At which biaxial strain in the (001) plane does the band gap of LiInO2 (P4/nmm) come to 2.66 eV, within a tolerance of 0.01 eV? To answer this, a series of HSE06@PBE calculations was run in GPAW 26.7.0. The crystal structures used in these calculations had previously been relaxed with PBE+D3(BJ). Calculations are available only at -1.5, -0.75, 0, +0.75 and +1.5 %, so the answer can be given only in terms of these settings.

At 0 %, the initial run produces 2.64 eV. This value is below the target, and to find out which way to proceed a second run is made at −0.75 %, which gives 2.62 eV. A straight line through the last two runs reaches the target at about +0.75 %. The nearest available setting is +0.75 %, which gives 2.66 eV. With this value inside the tolerance, the search is complete, having taken three runs in total.

The complete sequence of runs set out above is given in the table below, from the first calculation to the last.

\begin{tabular}{lr}
\hline
strain (\%) & band gap (eV) \\
\hline
0 & 2.64 \\
-0.75 & 2.62 \\
0.75 & 2.66 \\
\hline
\end{tabular}